Ga2Ge2S5 (P-3m1): volume per atom against biaxial strain in the (0001) plane

The goal is a volume per atom of 17.58 Å³ for Ga2Ge2S5 (P-3m1), within 0.05 Å³. The setting varied is the biaxial strain in the (0001) plane. Calculations use LDA in GPAW. Runs are possible only at the following settings: -3.6, -2.4, -1.2 and 0 %.

The first run is at 0 %. It gives 18.20 Å³.

The value so far is too high. Since stretching a crystal usually gives it more volume, the next setting is taken from the side this points to. That setting is -2.4 %. It gives 17.73 Å³.

A linear estimate from the last two runs puts the target near -3.2 %. The closest setting that can be used is -3.6 %. It gives 17.48 Å³.

Between -3.6 % and -2.4 % there is no further setting to try. The target of 17.58 Å³ falls between their two results, but both miss the tolerance. The best available setting is -3.6 %, which gives 17.48 Å³. A linear estimate puts the target at roughly -3.1 %.

Each run of the workflow has one row in the table below. The rows keep the order of the runs.

```
strain (%)  volume per atom (Å³)
0                          18.20
-2.4                       17.73
-3.6                       17.48
```